Search over biaxial strain in the (10-10) plane for a target maximum zone-centre phonon frequency without LO shift in ZnCdO2 (R3m)

At which biaxial strain in the (10-10) plane does the maximum zone-centre phonon frequency without LO shift of ZnCdO2 (R3m) come to 519.88 cm⁻¹, within 2.00 cm⁻¹? Calculations with PBE in the unnamed code give the answer. Calculations are available only at the following settings: -1.5, 0, +1.5 and +3 %.

A first calculation at +1.5 % yields 500.19 cm⁻¹. Too low. Since one point says nothing about the direction, we make a second run at +3 %, which gives 488.16 cm⁻¹. A straight line through the last two runs reaches the target at about -1.0 %. The nearest setting available is -1.5 %, which gives 519.37 cm⁻¹. With this result the target of 519.88 cm⁻¹ is met, and the search ends.